The task here is to find, among 14 films that contain boron, a crystal whose electron affinity is 4.46 eV within 0.07 eV. Each candidate is calculated in turn with HSE06@PBE in GPAW. The geometries entering these calculations come from an earlier relaxation with PBEsol.

We begin from the band gap of the candidates, taken from earlier calculations and given in the table that follows.

| candidate | crystal structure | film | band gap (eV) |
|---|---|---|---|
| TaBO4(100) | I4_1/amd | 9.3 Å | 4.910 |
| BC2N(110) | P222_1 | 5.1 Å | 2.479 |
| Sr2MgB2S6(100) | C2/m | 4.8 Å | 3.022 |
| AlBP2(11-20) | P3m1 | 7.0 Å | 1.900 |
| AlB3N4(11-20) | P3m1 | 4.0 Å | 3.013 |
| GaBN2(11-20) | R3m | 7.2 Å | 3.126 |
| B2PN(11-20) | – | 7 Å, P at the surface | 0.981 |
| BAsO4(100) | I-4 | 4.5 Å | 4.686 |
| Al2In2BAs5(010) | Cm | 7.9 Å | 1.469 |
| BPC2(110) | P222_1 | 8.6 Å | 0.856 |
| InBAsP(100) | Pmn2_1 | 3.7 Å | 1.968 |
| AlBBiAs(11-20) | R3m | 3.9 Å | 1.733 |
| AlB2N3(11-20) | P3m1 | 8.2 Å | 3.646 |
| Al5B2N7(110) | – | 11 Å, B at the surface | 2.551 |

Earlier results for films that contain boron show that those with a larger band gap mostly have a smaller electron affinity. We use this to guide the choice among the candidates. We begin with BC2N(110), whose electron affinity comes out at 3.83 eV. The result lies below the target, and we therefore turn to a crystal with a smaller band gap: Al2In2BAs5(010), whose band gap is 1.469 eV. It gives 4.03 eV. This is too low, so the next candidate should have a smaller band gap. We take BPC2(110), with a band gap of 0.856 eV, and obtain 4.43 eV. Since the result falls within the tolerance, the search ends with this crystal.